From 11 crystals that contain scandium, a crystal with a minimum direct gap of 0.7 eV, within 0.1 eV, was sought. Each candidate was calculated individually with PBE+D3(BJ) in GPAW 26.7.0.

Earlier calculations had given the formation energy of every candidate. These values are collected in the following table.

\begin{tabular}{lr}
\hline
candidate & formation energy (eV/atom) \\
\hline
Sc2BiSbTe2Se4 (Cm) & -0.943 \\
Sc2TeSeS (R3m) & -1.604 \\
ScB7N8 (Cmm2) & -0.931 \\
Sc2Zn2S5 (P-3m1) & -1.399 \\
ScB7N8 (Cm) & -1.087 \\
ScSb3Te5Se (Pm) & -0.432 \\
ScAlO3 (P3m1) & -3.152 \\
ScB7P8 (P-6m2) & 0.270 \\
ScCuBr4 (C2/m) & -1.382 \\
YScCl6 (R3) & -2.363 \\
ScAlCl6 (R3) & -1.960 \\
\hline
\end{tabular}

For crystals that contain scandium, previous results indicated that a higher formation energy was mostly accompanied by a smaller minimum direct gap. This trend was used to choose the next candidate. The first candidate was ScB7N8 (Cmm2), for which the minimum direct gap came out as 2.3 eV. Since the value exceeded the target, the next candidate had a higher formation energy. This was ScB7P8 (0.270 eV/atom), which gave 0.2 eV. Since the value fell short of the target, the next candidate had a lower formation energy. This was ScSb3Te5Se (-0.432 eV/atom), which gave 0.5 eV. The search ended without a match. From the results obtained and the rule that guided the search, the formation energy of the wanted crystal was expected to lie between -0.931 eV/atom and -0.432 eV/atom, but none of the untried candidates fell in that range. The closest result was that of ScSb3Te5Se, at 0.5 eV.